The search covers 14 crystals that contain hafnium and looks for a maximum zone-centre phonon frequency without LO shift of 290.99 cm⁻¹ ± 9.00 cm⁻¹. Each candidate gets its own rVV10 calculation in the unnamed plane-wave code.

Earlier calculations give the bulk modulus of each candidate:

```json
[
  {"candidate": "HfSnSe2S2", "structure": "P3m1", "bulk modulus (GPa)": 36},
  {"candidate": "Hf3Te5Se", "structure": "R3", "bulk modulus (GPa)": 29},
  {"candidate": "HfTi2Se6", "structure": "P-31m", "bulk modulus (GPa)": 37},
  {"candidate": "HfMoS4", "structure": "P-6m2", "bulk modulus (GPa)": 50},
  {"candidate": "Hf2TeSe2S", "structure": "P3m1", "bulk modulus (GPa)": 34},
  {"candidate": "Hf3TaSe6S2", "structure": "P2/m", "bulk modulus (GPa)": 38},
  {"candidate": "HfPdS4", "structure": "P2/m", "bulk modulus (GPa)": 41},
  {"candidate": "HfZnGe2O5", "structure": "P3m1", "bulk modulus (GPa)": 51},
  {"candidate": "HfPdTe4", "structure": "P2/m", "bulk modulus (GPa)": 37},
  {"candidate": "HfIn2Se3", "structure": "P2_1/m", "bulk modulus (GPa)": 30},
  {"candidate": "HfPtS4", "structure": "P2/m", "bulk modulus (GPa)": 41},
  {"candidate": "Hf3NbS8", "structure": "P-3m1", "bulk modulus (GPa)": 41},
  {"candidate": "ZrHf2Se4S2", "structure": "Cm", "bulk modulus (GPa)": 36},
  {"candidate": "HfPtSe4", "structure": "P2/m", "bulk modulus (GPa)": 38}
]
```

Earlier results on crystals that contain hafnium guide the selection. Where the bulk modulus is higher, the maximum zone-centre phonon frequency without LO shift is mostly higher as well. We start with HfTi2Se6. Its maximum zone-centre phonon frequency without LO shift comes out as 256.55 cm⁻¹. The result falls short of the target. We move to a higher bulk modulus and pick Hf3TaSe6S2 (38 GPa), which gives 296.22 cm⁻¹. This crystal meets the target of 290.99 cm⁻¹. The search ends after two runs.